## Setting the lattice parameter a of AlP (zinc blende) through the pressure

At which pressure does the lattice parameter a of AlP (zinc blende) reach 5.56 Å, within 0.01 Å? Answered by GFN1-xTB calculations in tblite. Settings other than 0, 1.5, 3 and 4.5 GPa cannot be run.

Run 1, at 4.5 GPa, gives 5.46 Å. The result so far is too low, and pressure usually shortens the lattice parameters. 1.5 GPa is therefore next and gives 5.52 Å. The last two points, joined by a straight line, give about -0.5 GPa. Closest available is 0 GPa, giving 5.56 Å. This is within tolerance, and the search ends after three runs.

All runs above are tabulated here in order of execution.

```
pressure (GPa)	a (Å)
4.5	5.46
1.5	5.52
0	5.56
```